## Setting the band gap of Al2Ga3InN6 (R3) by means of biaxial strain in the (0001) plane

The target is a band gap of 2.20 eV for Al2Ga3InN6 (R3), with a tolerance of 0.01 eV. The setting varied is the biaxial strain in the (0001) plane. Each run uses LDA in CP2K. Atomic positions and cells were relaxed beforehand with PBEsol. Calculations are available only at -3, -1.5, 0, +1.5 and +3 %.

The starting point is 0 %. There the value is 2.03 eV. The target is higher than this. To learn which way to go, a second run is made at -1.5 %. It yields 2.17 eV.

The direction is right, the step too short. The next setting is -3 %. It yields 2.20 eV. The tolerance is met. The search took three runs in total.